The search looked for a substitution energy of 0.99 eV, within 0.04 eV, among 10 zinc-doped crystals. Each candidate was calculated in turn in the unnamed plane-wave code at the r2SCAN level. The following table lists the distance to the site's neighbours of every candidate, as obtained in earlier calculations.

| candidate | crystal structure | defect | mean distance to neighbours (Å) |
|---|---|---|---|
| LuInAu2 | Heusler | Zn-doped, cell of 32 atoms | 2.98 |
| Ga4AsP3 | Amm2 | Zn-doped, cell of 32 atoms | 2.38 |
| ScGaCu2O4 | P-3m1 | Zn-doped, cell of 32 atoms | 2.12 |
| Al3NiCuPt | R3m | Zn-doped, cell of 24 atoms | 2.69 |
| In5AgSe4S4 | P-42m | Zn-doped, cell of 28 atoms | 2.42 |
| SiB3 | Imma | Zn-doped, cell of 64 atoms | 2.07 |
| MnAl12 | Im-3 | Zn-doped, cell of 26 atoms | 2.76 |
| Y2AlSi2 | Immm | Zn-doped, cell of 35 atoms | 2.53 |
| LaGa2PtIr | Cmme | Zn-doped, cell of 30 atoms | 2.53 |
| Al2In5Sb3As4 | R3m | Zn-doped, cell of 42 atoms | 2.62 |

Earlier results for zinc-doped crystals showed that those with a larger distance to the site's neighbours mostly had a lower substitution energy, and this guided the choice of candidates. First, Zn-doped Al3NiCuPt was taken, giving a substitution energy of 0.70 eV. The result was too low, so a crystal with a smaller distance to the site's neighbours was taken next: Zn-doped Al2In5Sb3As4, whose distance to the site's neighbours is 2.62 Å. It gave 0.59 eV. For Zn-doped Al2In5Sb3As4, the result departed from the target in spite of its distance to the site's neighbours, so the rule of thumb did not fully hold. To raise the value, Zn-doped Y2AlSi2 was calculated next, its distance to the site's neighbours being 2.53 Å and thus smaller. The result was 1.00 eV. The crystal therefore met the requirement, and the search stopped here.